Search over pressure for a specified lattice parameter a of MgReBiSb (I4/mmm)

Target for this series: a lattice parameter a of 4.2646 Å for MgReBiSb (I4/mmm), within 0.0020 Å, by adjusting the pressure. Calculations are done with PBEsol in VASP 6.6.1. It should be recorded that runs were possible at 0, 1, 2 and 3 GPa and at no other settings.

At 0 GPa, the result was 4.2969 Å. Given that pressure usually shortens the lattice parameters, a value that is too high indicates on which side the next setting should lie. Accordingly, 1 GPa was chosen and gave 4.2808 Å. According to a linear estimate based on the last two runs, the target lies at about 2.0 GPa. The nearest possible setting is 2 GPa, and it gave 4.2655 Å. This result falls within the accepted tolerance around the target of 4.2646 Å. No further setting was tested.